At which pressure does the density of TaAlGe2O6 (P4/mmm) reach 6.82 g/cm³, within 0.03 g/cm³? Calculations with PBEsol in GPAW 26.7.0 answer this. Each run must use one of the following settings: 0, 5, 10 and 20 GPa.

Starting at 0 GPa, the result is 6.52 g/cm³. It is known that pressure raises the density. As the value so far is too low, 5 GPa is chosen next and yields 6.67 g/cm³. The last two runs give a linear estimate of about 10.0 GPa, so the next run is at 10 GPa, the nearest available setting. It gives 6.82 g/cm³. This is within the tolerance, so the search ends.

For reference, the runs described above are listed below in the order they were carried out.

| pressure (GPa) | density (g/cm³) |
|---|---|
| 0 | 6.52 |
| 5 | 6.67 |
| 10 | 6.82 |